**Finding the biaxial strain in the (0001) plane that gives In6As5P (P3m1) its target volume per atom**

We want the biaxial strain in the (0001) plane at which the volume per atom of In6As5P (P3m1) comes to 28.539 Å³, give or take 0.070 Å³. Calculations with GFN1-xTB in tblite 0.8.0 should tell us. The settings available for runs are -2.4, -1.2, 0, +1.2 and +2.4 %, and only those.

Our first run is at 0 %. It comes out at 27.839 Å³.

So far the result is too low. We know that stretching a crystal usually gives it more volume, so that points to +2.4 % as the next setting. It gives 28.503 Å³. That result is within the tolerance, which wraps up the search after two runs.